Finding the pressure that gives LaClO (P4/nmm) a prescribed lattice parameter a

The question to be answered is at which pressure the lattice parameter a of LaClO (P4/nmm) reaches 3.999 Å, within 0.003 Å. It is answered by calculations with PBEsol+D3 in SIESTA. The settings at which a calculation may be performed are restricted to 0, 1.5, 3 and 4.5 GPa.

The first run, at 0 GPa, gives 4.053 Å. The next setting is fixed by the observation that pressure usually shortens the lattice parameters. As the present value is too high, the run is made at 3 GPa. It gives 4.015 Å. If the last two points are joined by a straight line, the target is met at roughly 4.3 GPa. At 4.5 GPa, the nearest setting that can be used, the result is 3.997 Å. The required value, 3.999 Å, is reproduced within the tolerance, and the search is concluded.